We searched for the biaxial strain in the (111) plane at which the mean nearest-neighbour distance of ZnO (zinc blende) equals 1.9814 Å to within 0.0007 Å. All runs used PBEsol as implemented in GPAW 26.7.0. The accessible settings are restricted to 0, +1, +2 and +3 %.

The first run, at 0 %, gave 1.9707 Å. So far the result is too low. It is known that stretching a crystal usually moves its atoms apart. The search therefore moves to +1 %. There the value is 1.9765 Å. A linear estimate from the last two runs places the target near +1.8 %. We used the nearest available setting, +2 %, and obtained 1.9811 Å. This meets the tolerance. In total, the search required three runs.